This work finds, by PBEsol calculations with VASP 6.6.1, the biaxial strain in the (001) plane for which the density of SiSn3C4 (P-43m) equals 6.316 g/cm³ to within 0.008 g/cm³. The accessible settings are limited to -0.75, 0, +0.75 and +1.5 %.

At 0 %, the initial calculation yields 6.262 g/cm³.

At this stage the result is too low. It is known that stretching a crystal usually lowers its density. The search therefore moves to −0.75 %, which yields 6.315 g/cm³. Since this matches the target of 6.316 g/cm³ within the tolerance, no further runs are needed.